Problem: at which strain along [010] under uniaxial stress does the minimum direct gap of GaInSeS2 (Cmc2_1) reach 2.65 eV, within 0.01 eV? Calculations with G0W0@r2SCAN in VASP 6.6.1 answer this. The crystal structures were relaxed beforehand with another method, r2SCAN+D3(BJ). The setting must be one of -2.25, -1.5, -0.75 and 0 %, as no other runs are possible.

At 0 %, the first run gives 2.74 eV.

Result of the first run: too high, at an extreme setting. That leaves the settings on one side only. Next: -0.75 %, which gives 2.69 eV.

Next comes -1.5 %, the available setting nearest to -1.35 %, where a straight line through the last two runs reaches the target. It gives 2.65 eV.

Here the result meets the target of 2.65 eV within the tolerance, and the search is finished.